Selecting among crystals that contain rhenium by maximum instantaneous d-shell moment

Among 9 crystals that contain rhenium, one is sought whose maximum instantaneous d-shell moment is 1.7 μB, within 0.1 μB. Each candidate is calculated in turn, using PBEsol+DMFT in w2dynamics 1.1.5 on the bands of Quantum ESPRESSO 7.5. The structures used here come from an earlier relaxation with r2SCAN. The calculations assume a paramagnet at 600 K.

The following table collects known values. It lists the maximum lasting d-shell moment of each candidate, as found in earlier calculations.

```
candidate            max. lasting moment of a d shell (μB)
MnAl2Re3 (Amm2)                                       0.39
MnAlRe (I4mm)                                         0.25
Mn2CdReGe2 (Cccm)                                     3.13
ReMoB2 (I-4m2)                                        0.05
VRe (CsCl type)                                       0.07
Mn3Al2Re (Amm2)                                       0.58
Co2ReGe (Heusler)                                     0.47
MnCd2Re5Ge4 (Cmmm)                                    3.12
Mn3Cd2Re3Ge4 (Cmmm)                                   3.12
```

Among crystals that contain rhenium, the maximum lasting d-shell moment and the maximum instantaneous d-shell moment mostly rise together. So a larger maximum lasting d-shell moment points to a larger maximum instantaneous d-shell moment. This guides the next choice.

1. The first candidate is Mn3Al2Re. Its maximum instantaneous d-shell moment comes out as 2.1 μB.
2. This lies above the target. A crystal with a smaller maximum lasting d-shell moment is tried next: VRe, at 0.07 μB. The result is 1.8 μB.

This crystal is the one sought. The search took two runs.